Which pressure brings the mean nearest-neighbour distance of BaSnSO2 (P4/mmm) to 2.364 Å? We accept anything within 0.002 Å. To find out, we run PBEsol in Quantum ESPRESSO 7.5. The catch is that runs exist for 0, 1.5, 3 and 6 GPa and for nothing in between.

At 1.5 GPa, the first run gives 2.352 Å. Right now we are too low. From physics, pressure usually brings the atoms closer together. So the next run should use 0 GPa. That run gives 2.363 Å. This meets the target 2.364 Å within the tolerance. No more runs are needed.